### Which thickness of a film with (110) faces gives HgSe (zinc blende) the right band gap

We want to find the thickness of a film with (110) faces at which HgSe (zinc blende) has a band gap of 0.192 eV, give or take 0.060 eV. To get there, we run LDA in SIESTA. We can only run it at 4.3, 8.7, 13 and 17.4 Å, so those are the settings to pick from.

The first run, at 4.3 Å, gives 1.504 eV. Too high on the first try, and that was at the end of the range, so there is nothing further in that direction. We go to 8.7 Å, which comes out at 0.822 eV. The last step helped but fell short. Going on to 13 Å, we get 0.436 eV. We're getting closer, but we need to go further. At 17.4 Å we get 0.227 eV. This is close enough to 0.192 eV, within the tolerance, so the search is done after four runs.

The table below lists every run described so far, in the order it was made.

| thickness (Å) | band gap (eV) |
|---|---|
| 4.3 | 1.504 |
| 8.7 | 0.822 |
| 13 | 0.436 |
| 17.4 | 0.227 |